Our task is to find the pressure at which ZrPbSeO2 (P4/mmm) has a density of 7.44 g/cm³, within 0.04 g/cm³. Calculations with r2SCAN, run in the unnamed code, will answer it. Only the settings 0, 3, 6 and 12 GPa are open to calculation, and no values in between can be tried.

The first run, at 6 GPa, gives 7.55 g/cm³.

So far the value is too high. Physics gives a clear hint here: pressure raises the density. Following that hint, we move to 3 GPa and obtain 7.37 g/cm³. Between 3 GPa and 6 GPa the result passes 7.44 g/cm³, but there is no setting in between to try, and neither end lies close enough. We report 3 GPa as the closest, with 7.37 g/cm³. A linear estimate places the target near 4.2 GPa.